This search targets a volume per atom of 15.986 Å³ (within 0.030 Å³) for ZrTi9Ge6 (Amm2) by varying the biaxial strain in the (010) plane. All runs use PBEsol in GPAW 26.7.0. Calculations were feasible at -1.6, -0.8, 0, +0.8 and +1.6 % and at no other setting.

My first run, at +0.8 %, gives 16.179 Å³. At this point my result was too high. It is known that stretching a crystal usually gives it more volume, so the next setting I chose was -0.8 %, and it yielded 15.829 Å³. From a linear estimate based on the last two runs, I expect the target near -0.08 %. I run the closest available setting, 0 %, and obtain 16.004 Å³. This matches the target of 15.986 Å³ within the tolerance, so I stopped the search after three runs.